This search goes through 11 crystals that contain copper to find one with a refractive index of 2.146 within 0.020. The calculations use r2SCAN+D3(BJ)-ATM in the unnamed plane-wave code, one crystal at a time.

Previous calculations have established the band gap of each candidate. These values are collected here.

```json
[
  {"candidate": "AlGaCu2O4", "structure": "R-3m", "band gap (eV)": 1.73},
  {"candidate": "NbCu3Se4", "structure": "P-43m", "band gap (eV)": 1.53},
  {"candidate": "AlCuO2", "structure": "P6_3/mmc", "band gap (eV)": 2.29},
  {"candidate": "NbCu3S4", "structure": "P-43m", "band gap (eV)": 1.82},
  {"candidate": "TaCu3S4", "structure": "P-43m", "band gap (eV)": 2.09},
  {"candidate": "CuScO2", "structure": "P6_3/mmc", "band gap (eV)": 2.57},
  {"candidate": "K5CuSb2", "structure": "R-3m", "band gap (eV)": 1.38},
  {"candidate": "LaCuO2", "structure": "P6_3/mmc", "band gap (eV)": 2.75},
  {"candidate": "YCuO2", "structure": "P6_3/mmc", "band gap (eV)": 2.97},
  {"candidate": "Ba2CuO2F", "structure": "R-3m", "band gap (eV)": 2.52},
  {"candidate": "AlCuSe2", "structure": "P6_3/mmc", "band gap (eV)": 1.27}
]
```

In earlier results for crystals that contain copper, crystals with a larger band gap were mostly found to have a lower refractive index. This is taken into account when selecting the next candidate.

A first calculation, for AlCuO2, yields 2.296.

That is above the target, so we choose LaCuO2, whose band gap of 2.75 eV is larger. It gives 2.141.

This is the crystal that was looked for, so the search ends here.